### Searching crystals of space group P4/mmm for a target Young's modulus

Which of 12 crystals of space group P4/mmm has a Young's modulus of 84.67 GPa, within 7.00 GPa? Candidates are calculated one at a time with PBEsol using VASP.

Previously calculated values of the volume per atom are shown below. Each row is one candidate.

```
candidate,volume per atom (Å³)
Li5HfAs2N,14.598
MgPbSeS,23.546
FePd,13.055
Ba2NbVO6,12.960
CdPbF4,14.926
YScAs2,21.950
LuBi2BrO4,16.715
Ti2TaRu3,14.558
TaCo2Ir,12.692
Ti3Pd5,15.024
MgAl,18.890
Ti2PtW,15.171
```

Candidates are chosen with one trend in mind. In earlier results for crystals of space group P4/mmm, those with a larger volume per atom mostly show a lower Young's modulus. The search starts with LuBi2BrO4. The result is 109.70 GPa. The value exceeds the target. The search moves to a larger volume per atom. YScAs2 has 21.950 Å³ and gives 135.13 GPa. This goes against the rule of thumb. YScAs2 moved the result away from the target. Factors other than the volume per atom play a part. Since the result exceeds the target, the next candidate is MgPbSeS, with a larger volume per atom of 23.546 Å³. Its result is 87.48 GPa. This crystal reaches 84.67 GPa within the tolerance. The search stops here.